For ScCo3B2 (P6/mmm), we search for the biaxial strain in the (11-20) plane that brings the volume per atom to 9.916 Å³, accepting any result within 0.020 Å³. All runs use PET-MAD-S 1.6 in UPET 0.3.1. Runs are available at -1.5, -0.75, 0, +0.75 and +1.5 % and at no other settings.

The first run, at 0 %, gives 10.002 Å³.

The value obtained so far is too high. Since stretching a crystal usually gives it more volume, the next run uses -0.75 %, which gives 9.914 Å³.

That is within the tolerance, and the search stops here, after two runs in total.